The question here is which of the 11 crystals of space group P2/m comes to a shear modulus of 16.42 GPa, to within 3.00 GPa. Calculations are done one candidate at a time, with SevenNet-0 in SevenNet.

The table below lists the mean nearest-neighbour distance of each candidate, taken from earlier calculations.

| candidate | mean nearest-neighbour distance (Å) |
|---|---|
| FeNi2Cu | 2.453 |
| Sc2AlGaN4 | 2.116 |
| In6Co2CuAu3 | 2.743 |
| Cu3AuSn4 | 2.661 |
| MnCu5 | 2.561 |
| Li2VInO4 | 2.140 |
| Hf2GeSnO8 | 2.011 |
| WGe2SnO8 | 1.951 |
| HfTiTaNbN4 | 2.185 |
| Mn3Al6NiCu2 | 2.550 |
| ScInO3 | 2.101 |

For crystals of space group P2/m, earlier results link a larger mean nearest-neighbour distance to a lower shear modulus in most cases, so candidates were chosen with this in mind. The first candidate is FeNi2Cu, with a shear modulus of 59.81 GPa. Too high. Moving to a larger mean nearest-neighbour distance, the search takes Cu3AuSn4, at 2.661 Å, which returns 16.43 GPa. That matches 16.42 GPa closely enough, so the search stops after two runs.